At which biaxial strain in the (001) plane does the in-plane stress of AgAuSn8 (C222) come to 0.560 GPa, within 0.100 GPa? Calculations with PBEsol in VASP 6.6.1 are used to answer this. Calculations are available only at the following settings: -1.5, -0.75, +0.75 and +1.5 %.

The first run, at +1.5 %, gives 0.931 GPa. Because more stretching needs more tensile stress, a value that is too high points the search towards +0.75 %, where the result is 0.569 GPa. That is close enough to 0.560 GPa, and no further runs are made. In total two runs were needed.